Here the target is a density of 5.12 g/cm³ for GaSe (R3m), within 0.01 g/cm³, and the quantity we vary is the biaxial strain in the (0001) plane. Calculations are done with LDA in GPAW 26.7.0. Keep in mind that calculations are available only at -1.2, 0, +1.2 and +2.4 %, so the answer has to be one of these settings.

At 0 %, the first calculation yields 5.26 g/cm³.

So far the result is too high. Recall that stretching a crystal usually lowers its density. Following that, we try +2.4 % next and obtain 5.12 g/cm³.

The result lies within the tolerance, and we are done.